## Looking for the right minimum direct gap among crystals of two elements

The task is to find, among 14 crystals of two elements, a crystal whose minimum direct gap is 3.7 eV within 0.1 eV. We use PBEsol+U in VASP and calculate one candidate after the other.

The following table shows the volume per atom for all candidates, known from earlier calculations.

| candidate | structure | volume per atom (Å³) |
|---|---|---|
| HfO2 | fluorite | 10.5 |
| PbS | P6_3/mmc | 31.4 |
| LiCl | wurtzite | 20.2 |
| AgCl | wurtzite | 25.4 |
| MgO | rock salt | 9.3 |
| CdS | wurtzite | 24.9 |
| ZnO | wurtzite | 11.2 |
| TiO2 | I4_1/amd | 11.6 |
| ZrO2 | fluorite | 10.8 |
| GeO2 | Fd-3m | 21.7 |
| CuCl | wurtzite | 18.6 |
| MgO | wurtzite | 11.8 |
| SnO2 | Fd-3m | 28.8 |
| SnO2 | P4_2/mnm | 12.2 |

To choose the next candidate, we use a trend seen in earlier results for crystals of two elements: those with a larger volume per atom mostly have a smaller minimum direct gap.

For MgO (rock salt), our first candidate, the calculation gives 4.7 eV.

Since we are above the target, we move to a larger volume per atom and try SnO2 (P4_2/mnm), with a volume per atom of 12.2 Å³. This gives 0.9 eV.

Fitting a straight line through the last two results, the target lies near a volume per atom of 10.1 Å³. So we try HfO2, with a volume per atom of 10.5 Å³, and obtain 3.7 eV.

That meets the target of 3.7 eV within the tolerance, so this is the crystal we wanted.